The task here is to find, among 11 crystals that contain barium, a crystal whose band gap is 2.008 eV within 0.100 eV. Each candidate is calculated in turn with LDA (VWN) in FLEUR MaX-R8.1. The atomic positions and cell shapes had already been relaxed with r2SCAN before the present calculations.

The mean atomic mass of each candidate is already known and is listed in the table below.

\begin{tabular}{lr}
\hline
candidate & mean atomic mass (u) \\
\hline
Ba2MgTeO6 (Fm-3m) & 52.3 \\
Ba3Al2Sn2 (Immm) & 100.5 \\
Ba3Al2Pb2 (Immm) & 125.8 \\
BaZrO3 (cubic perovskite) & 55.3 \\
Ba2PdO3 (Immm) & 71.5 \\
BaO (rock salt) & 76.7 \\
Ba3AsN (Pm-3m) & 100.2 \\
Ba2LaTaO6 (R-3) & 69.1 \\
Ba2ZrSnO6 (Fm-3m) & 58.1 \\
Ba2LuSbO6 (Fm-3m) & 66.7 \\
BaMoO3 (cubic perovskite) & 56.3 \\
\hline
\end{tabular}

Among crystals that contain barium, a higher mean atomic mass mostly goes with a smaller band gap, as earlier results show. This tells us which candidates to try first.

We begin with Ba2LaTaO6, whose band gap comes out at 3.635 eV. Since the value is too high, we choose Ba3Al2Sn2, which has a higher mean atomic mass of 100.5 u. The calculation yields 0.000 eV. Drawing a straight line through the last two results, we expect the target near a mean atomic mass of 83.2 u. The closest remaining candidate is BaO (76.7 u), which yields 1.912 eV. Since the result falls within the tolerance, the search ends with this crystal.